The question for YInN2 (P4/nmm) is at which biaxial strain in the (001) plane its volume per atom reaches 13.57 Å³, within 0.02 Å³. We answer it with MACE-MPA-0+D3(BJ) calculations in MACE. For this study, runs are limited to -0.75, 0, +0.75 and +1.5 %, with nothing in between.

First up is 0 %, giving 13.71 Å³.

So far the result is too high. We know that stretching a crystal usually gives it more volume, so that points to −0.75 % as the next setting. It gives 13.57 Å³. The search ends here after two runs: −0.75 % gives 13.57 Å³, within tolerance of the target of 13.57 Å³.